For ZnTe (zinc blende), the biaxial strain in the (001) plane is sought at which the band gap equals 1.042 eV within a tolerance of 0.010 eV. The calculations are done with PBE in PySCF. Before these calculations, the structures were relaxed with PBEsol. Only the settings -1.5, 0, +1.5 and +3 % are available for the runs.

A first run is made at 0 %. It gives 1.323 eV. The result lies above the target, and one run alone does not indicate the direction of change. A second run at -1.5 % gives 1.334 eV. The result moved away from the target. The next run is therefore made at +3 %, on the other side, and gives 1.048 eV. The target is thus met within the tolerance, and the search concludes after three runs.